We search 10 crystals with the half-Heusler structure for an effective hole mass of 0.441 mₑ within 0.030 mₑ, calculating each candidate separately with PBEsol in VASP. From earlier calculations, the minimum direct gap of every candidate is known:

| candidate | minimum direct gap (eV) |
|---|---|
| NbFeBi | 1.31 |
| NbFeAs | 1.32 |
| NbFeSb | 1.23 |
| ZrRhAs | 1.41 |
| NbRhPb | 1.02 |
| CsRbO | 2.24 |
| TiPdSn | 1.24 |
| ZrCoAs | 1.95 |
| NbTlPt | 0.69 |
| NbFeP | 1.28 |

For crystals with the half-Heusler structure, earlier results link a larger minimum direct gap to a larger effective hole mass in most cases, and the choice of the next candidate follows this trend. The first candidate is NbFeAs, with an effective hole mass of 0.897 mₑ. Too high, so we choose NbRhPb, whose minimum direct gap is smaller at 1.02 eV. Its result is 0.426 mₑ. NbRhPb meets the target with 0.426 mₑ, after two runs.